Target: an elastic constant C11 of 304.63 GPa, within 10.00 GPa, among 12 crystals with the cubic perovskite structure. Candidates are calculated sequentially with SevenNet-0 in SevenNet 0.13.0.

For reference, the table below lists the mean nearest-neighbour distance of every candidate, taken from earlier calculations.

| candidate | mean nearest-neighbour distance (Å) |
|---|---|
| RbMgF3 | 2.236 |
| BaInH3 | 2.334 |
| ScInO3 | 2.209 |
| TaZnO3 | 2.165 |
| BaRuO3 | 2.202 |
| CaSnO3 | 2.202 |
| YCuO3 | 2.048 |
| TaCdO3 | 2.176 |
| MgTaO3 | 2.168 |
| TiGeO3 | 2.100 |
| TaHgO3 | 2.180 |
| CsTlF3 | 2.597 |

In earlier results for crystals with the cubic perovskite structure, crystals whose mean nearest-neighbour distance is larger mostly have an elastic constant C11 that is lower. This trend steers the search.

1. We begin with YCuO3, which gives 330.16 GPa.
2. Since the value is too high, TiGeO3 is tried next because of its larger mean nearest-neighbour distance of 2.100 Å. Its result is 360.33 GPa.
3. The result for TiGeO3 moved away from the target, contrary to the rule of thumb, so the mean nearest-neighbour distance does not determine the outcome on its own. The search continues. As the value exceeds the target, a crystal with a larger mean nearest-neighbour distance is chosen next. This is TaZnO3, at 2.165 Å, and the result is 339.05 GPa.
4. A linear estimate from the last two results suggests a mean nearest-neighbour distance of roughly 2.270 Å. The nearest remaining candidate is RbMgF3, at 2.236 Å, which yields 105.15 GPa.
5. From the last two results, a linear estimate places the target at about 2.175 Å in mean nearest-neighbour distance. Among those left, TaCdO3 is nearest, with 2.176 Å, and returns 304.72 GPa.

That matches the target within the tolerance, and the search stops.